Of 14 films that contain germanium, which reaches a density of states near the Fermi level of 0.702 states/eV per atom, within 0.030 states/eV per atom? Calculations with PBEsol in GPAW 26.7.0 answer this, one candidate at a time. Values of the mean nearest-neighbour distance, taken from earlier calculations, are listed for all candidates.

```
candidate        crystal structure    film  mean nearest-neighbour distance (Å)
Ge5C3(010)                      Cm   8.4 Å                                 1.87
Ta3Si5Ge(001)                   C2   6.6 Å                                 2.61
VGe2Sb(11-20)                  R3m   5.5 Å                                 2.52
TiMoSi2Ge2(100)                 C2   8.4 Å                                 2.54
CoNiSiGe(001)                 P2_1  13.6 Å                                 2.30
PdRuSiGe(100)                 P2_1  14.4 Å                                 2.47
Si2GeC(100)                  P-4m2  12.2 Å                                 2.06
NiPdGe2(100)                Pmn2_1   5.3 Å                                 2.35
Ni2SiGe(010)                Pmn2_1  10.5 Å                                 2.31
RuMoGe2(100)                  P2_1  14.7 Å                                 2.47
ZrGe(100)                NiAs type   9.4 Å                                 2.69
Ta3Si2Ge4(001)                  C2   6.7 Å                                 2.62
Si2Ge3C(100)                  Imm2   7.2 Å                                 2.16
ScGe(001)                     Cmcm  16.8 Å                                 2.65
```

Within films that contain germanium, earlier results show mean nearest-neighbour distance and density of states near the Fermi level mostly rising together, a larger mean nearest-neighbour distance with a higher density of states near the Fermi level. This guides the search. First candidate: NiPdGe2(100). Its density of states near the Fermi level comes out as 0.443 states/eV per atom. The value lies below the target, so Ta3Si5Ge(001) is chosen for its larger mean nearest-neighbour distance, 2.61 Å. It yields 0.812 states/eV per atom. The last two results, joined by a straight line, suggest a mean nearest-neighbour distance of about 2.53 Å. The nearest candidate still available is VGe2Sb(11-20) at 2.52 Å. It gives 0.522 states/eV per atom. The value falls short of the target, so the next candidate has a larger mean nearest-neighbour distance. TiMoSi2Ge2(100), at 2.54 Å, gives 0.560 states/eV per atom. No crystal met the search. The wanted mean nearest-neighbour distance, inferred from the results and the rule guiding the search, lies between 2.54 Å and 2.61 Å. No remaining candidate has a value in that range. The result nearest to it was Ta3Si5Ge(001)'s, 0.812 states/eV per atom.